The question is which pressure brings the band gap of Zr4HfO10 (R-3m) to 3.396 eV, within 0.006 eV. Calculations with PBE in VASP answer it. Runs are possible only at 0, 3, 6 and 9 GPa.

Run one is at 0 GPa. It gives 3.341 eV. The first setting lay at the edge of the range. The resulting value was too low. The search could only continue in one direction. It continued with 3 GPa. The value there is 3.376 eV. Fitting a straight line to the last two points puts the target at about 4.7 GPa. The run at 6 GPa, the nearest option, gives 3.408 eV. The search ends without a match. The target of 3.396 eV lies between the results for 3 GPa and 6 GPa. Both results fall outside the tolerance. 6 GPa comes closest, with 3.408 eV. Linear interpolation puts the target at about 4.9 GPa.